For Mn3Al (I4/mmm), the task is to locate the biaxial strain in the (001) plane that gives an in-plane stress of -1.02 GPa, with a tolerance of 0.20 GPa. The runs are done with PBEsol in VASP. We cannot choose the setting freely, because runs are possible only at -2, -1, +1 and +2 %.

We start at +1 % and obtain 1.08 GPa.

Our current result is too high. We know from physics that more stretching needs more tensile stress. This points to -1 % as the next setting, and the calculation gives -1.11 GPa.

With this value inside the tolerance, the search is complete after two runs.

An interpolation between the runs suggests that the value would be exactly -1.02 GPa at about -0.92 %.